Finding the biaxial strain in the (001) plane that gives TaNbAl6 (P4/mmm) a chosen volume per atom

Using PBEsol in GPAW, I searched for the biaxial strain in the (001) plane at which TaNbAl6 (P4/mmm) has a volume per atom of 15.76 Å³, with a tolerance of 0.03 Å³. For this part of the report, the only settings that could be modelled were -1, -0.5, 0, +0.5 and +1 %.

I started at 0 %, which gives 15.66 Å³. It is known that stretching a crystal usually gives it more volume. As the result up to this point was too low, this pointed towards +1 %, which gave 15.91 Å³. The last two runs, joined by a straight line, point to about +0.40 %. At +0.5 %, the closest setting to that, the value is 15.78 Å³. This is within the tolerance, so the search ended here.